**Band gap of Bi4Te3Se3 (single layer) as a function of biaxial strain in its plane**

The task for Bi4Te3Se3 (single layer) is to find the biaxial strain in its plane that brings its band gap to 0.81 eV, within 0.01 eV, using PBE calculations in VASP. Only 0, +0.75, +1.5 and +2.25 % are available as settings for the runs.

A first run is made at 0 % and gives 0.86 eV. With the starting run at the edge of the range and its value too high, all remaining candidates lie on one side. Result for +1.5 %: 0.74 eV. Drawing a straight line through the two latest results puts the target at about +0.62 %, so +0.75 % is used as the nearest available setting. Result: 0.80 eV. This meets the tolerance. Search finished.

Below is the full list of runs, kept in the order in which they were done.

```
strain (%)  band gap (eV)
0                    0.86
1.5                  0.74
0.75                 0.80
```